Among 12 crystals of two elements, the one with a density of 3.764 g/cm³ is to be found, to within 0.200 g/cm³. The candidates are calculated one at a time in the unnamed code with RPBE.

The table below gives the known mean atomic mass of all candidates.

```
candidate           mean atomic mass (u)
LaS (rock salt)                     85.5
CdS (zinc blende)                   72.2
ZnS (wurtzite)                      48.7
LuN (rock salt)                     94.5
InAs (zinc blende)                  94.9
TiAl (WC type)                      37.4
BP (zinc blende)                    20.9
SnO2 (fluorite)                     50.2
MoSi2 (P6_222)                      50.7
FeNi3 (Cu3Au type)                  58.0
HgTe (zinc blende)                 164.1
GaN (rock salt)                     41.9
```

In earlier results for crystals of two elements, crystals with a higher mean atomic mass mostly showed a higher density. Candidates are therefore picked with this trend in mind.

The calculation is first made for LaS, giving 5.441 g/cm³. The result lies above the target. For this reason FeNi3 is taken next, as its mean atomic mass is lower (58.0 u). A value of 8.387 g/cm³ is obtained. For FeNi3, the result moved away from the target rather than towards it. It can be seen that mean atomic mass is not the only thing that matters. The search is therefore carried on. A lower mean atomic mass should bring the value down, so BP is chosen, with 20.9 u. Its result is 2.898 g/cm³. By a linear estimate through the last two points, a mean atomic mass of about 26.8 u would be needed. Of the candidates not yet calculated, TiAl comes nearest, at 37.4 u, and its result is 3.628 g/cm³. The crystal that was sought has thus been found.